For Ge6TeSe5 (C2/m), the pressure is sought at which the density equals 5.684 g/cm³ within a tolerance of 0.010 g/cm³. The calculations are done with r2SCAN in VASP 6.6.1. Calculations can be carried out only at the following settings: 0, 0.5, 1 and 2 GPa.

The search begins at 0 GPa, where the result is 5.604 g/cm³. The current value is too low. It is known that pressure raises the density, so the search continues with 1 GPa, which yields 5.743 g/cm³. A straight line through the last two runs reaches the target at about 0.58 GPa. The nearest available setting is 0.5 GPa, which gives 5.677 g/cm³. The target is thus met within the tolerance, and the search concludes after three runs.